Using PBEsol in GPAW 26.7.0, I searched for the biaxial strain in the (001) plane that brings the maximum atomic spin moment of Fe5B2P (I4/mcm) to 1.75 μB, within 0.01 μB. The available settings are 0, +1.5, +3 and +4.5 %. No runs are possible between or beyond these values.

I started at +3 %, which gave 1.95 μB. The result lies above the target, but one run says nothing about the direction, so I added a run at +4.5 %. That gave 1.97 μB. The last step went the wrong way, so I tried +1.5 %, on the other side. It gave 1.87 μB. The last step went the right way but not far enough, so I went on to 0 %. It gave 1.75 μB. Since this lies within the tolerance, no further runs were needed. The search took four runs in total.